We search 11 crystals of space group Cm for one with a mean nearest-neighbour distance of 2.498 Å, within 0.030 Å, and calculate each candidate in turn with PBE in the unnamed plane-wave code.

The table lists the mean atomic mass of each candidate, which is already known.

| candidate | mean atomic mass (u) |
|---|---|
| Zn3CdHgPbSe6 | 99 |
| Ga6SbAs3P2 | 69 |
| Sr3CaLiGaAs4 | 68 |
| AlGaInN3 | 42 |
| AlGa3AsPN2 | 46 |
| GaIn2P3 | 65 |
| AlGa2In2As2P3 | 64 |
| ScGaIn2N4 | 50 |
| SiGeN2O | 29 |
| Ga3In3B2N8 | 43 |
| Al3Cu4AgPt2 | 83 |

Earlier results for crystals of space group Cm suggest a rule of thumb. If the mean atomic mass is higher, the mean nearest-neighbour distance is mostly larger as well, and this steers the search.

1. For Ga3In3B2N8, the first candidate, we get 1.816 Å.
2. The result is too low. Next comes Al3Cu4AgPt2, whose mean atomic mass is higher at 83 u, and it yields 2.506 Å.

This crystal matches the target of 2.498 Å, and the search ends.